Which of these 14 crystals that contain platinum has a volume per atom of 14.777 Å³, within 0.200 Å³? I calculated the volume per atom with MACE-MPA-0 in MACE, one candidate at a time.

Known mean atomic mass of the candidates:

```
candidate         structure  mean atomic mass (u)
Fe3Ni7Pt2              Pmmm                  80.7
Fe6CoPt              P4/mmm                  73.6
Ni3PdPt4Si8              Pm                  80.5
CuPt                   Amm2                 129.3
PtIr3Si2Ge2              Pm                 121.6
NiPt5Si5Ge               Pm                 103.9
K2PtH6                Fm-3m                  31.0
ErPt5                P6/mmm                 190.4
Ti2Pt3Ir3B2            P4mm                 127.9
InCuPt         half-Heusler                 124.5
La2AlPt4Si2Ge        P2_1/m                 121.4
Ni8PtRu3               C2/m                  80.7
Cu2PdPtO4              P2/m                  61.6
Ni2Pt                  Immm                 104.2
```

The choice follows a trend seen earlier among crystals that contain platinum, where a higher mean atomic mass mostly goes with a larger volume per atom.

The search starts at NiPt5Si5Ge, whose volume per atom is 14.326 Å³.

That is too low, so next is a crystal with a higher mean atomic mass: Ni2Pt, with 104.2 u. It gives 12.681 Å³.

Ni2Pt broke the rule of thumb, moving away from the target, so mean atomic mass is only a rough guide. The search continued. Since the result is below the target, I picked CuPt, with a higher mean atomic mass of 129.3 u. Its result is 14.683 Å³.

That matches the target of 14.777 Å³ within the tolerance, so this crystal is the one, found after three runs.